## Screening of crystals that contain oxygen for Young's modulus

Among 11 crystals that contain oxygen, a crystal is sought whose Young's modulus equals 229.9 GPa, within 7.0 GPa. Each candidate is calculated in turn with SevenNet-0+D3(BJ) in SevenNet 0.13.0.

The following table lists the volume per atom of each candidate, known from earlier calculations.

```
candidate	structure	volume per atom (Å³)
BaZrI2O2	P4mm	24.00
GaCuO2	Pna2_1	11.89
In4Si3GeO14	R-3m	10.01
YScTa2O8	P2	12.35
Y2Cu3BiO6	C2/m	15.96
Zn3CdO4	Cm	13.19
ScTaO4	P2_1	10.93
BaMgAg2P2O8	P-3m1	12.66
MgIn4CdO8	F-43m	13.66
Rb2BaMgP2O8	P-3m1	14.05
MgZrTiO5	Cmc2_1	12.58
```

Previous results show a trend within crystals that contain oxygen: a larger volume per atom mostly goes with a lower Young's modulus. The search uses this to choose. As a starting point, Rb2BaMgP2O8 is calculated, giving a Young's modulus of 90.7 GPa. The value is below the target. Moving to a smaller volume per atom, the search turns to In4Si3GeO14 (10.01 Å³), which gives 225.8 GPa. This crystal is therefore the one sought, and the search ends.